This study addressed the pressure required for a lattice parameter a of 3.1641 Å in MoSi2 (I4/mmm), within 0.0020 Å. The lattice parameter a was calculated with PET-OMAD-S using UPET. Only the settings 0, 1.5, 3, 4.5 and 6 GPa were available for the calculations.

A first calculation was performed at 0 GPa and yielded 3.1899 Å. It is known that pressure usually shortens the lattice parameters. As the current value was too high, 1.5 GPa was tried next and yielded 3.1814 Å. A linear estimate from the last two runs placed the target near 4.6 GPa. The run at 4.5 GPa, the closest available setting, yielded 3.1653 Å. With this value within the tolerance, the search ended.

The runs described above were made in the order shown below.

```
pressure (GPa),a (Å)
0,3.1899
1.5,3.1814
4.5,3.1653
```